Sought is a crystal among 8 crystals of two elements whose band gap is 2.09 eV (within 0.20 eV). Candidates are calculated one after the other with DD-RSH-CAM, using the unnamed code. The calculations were done on structures that had previously been relaxed with r2SCAN.

Already available for all candidates is the mean atomic mass, as listed below.

```
candidate,structure,mean atomic mass (u)
InSe,Pnnm,96.9
Al2O3,R-3c,20.4
GaSe,Pnnm,74.3
Y2O3,R-3c,45.2
AlN,wurtzite,20.5
SrO2,Cmcm,39.9
AlSe,Pnnm,53.0
PbTe,zinc blende,167.4
```

The candidates were chosen with the help of a trend seen in earlier results for crystals of two elements: where the mean atomic mass is higher, the band gap is mostly smaller. The first candidate is InSe, for which 1.55 eV is obtained. With the result below the target, GaSe is calculated next, as its mean atomic mass of 74.3 u is lower. This yields 2.16 eV. This crystal is therefore the one that was sought, and the search ends after two runs.